### Crystals that contain tin: screening for a target bulk modulus

Target for this search: a bulk modulus of 172.86 GPa, within 5.00 GPa, among 10 crystals that contain tin. The candidates are calculated one by one with SevenNet-0 in SevenNet. Earlier calculations provide the mean nearest-neighbour distance for every candidate, as given in the following table.

| candidate | mean nearest-neighbour distance (Å) |
|---|---|
| HfSnO3 (cubic perovskite) | 2.24 |
| Al2GeSnO6 (R3) | 1.96 |
| Mg2HfSnO6 (R3) | 2.05 |
| SiSn3 (P-4m2) | 2.70 |
| Si5Sn3 (R3m) | 2.45 |
| Ti3SnPb2O9 (P-3m1) | 2.14 |
| InAg7AuSn (Pm) | 2.91 |
| Si2Sn2Pb (R3m) | 2.64 |
| Mg2SiSnP4 (I-4) | 2.38 |
| MgAg4Sn (F-43m) | 2.95 |

Previous results for crystals that contain tin point to an opposing tendency, namely that a larger mean nearest-neighbour distance mostly accompanies a lower bulk modulus. This informs the choice.

Starting with InAg7AuSn, the result was 72.56 GPa.

The value lies below the target. The next calculation was for HfSnO3, which has a smaller mean nearest-neighbour distance (2.24 Å), and the result was 170.91 GPa.

This identifies the crystal in question, and no further candidates were examined.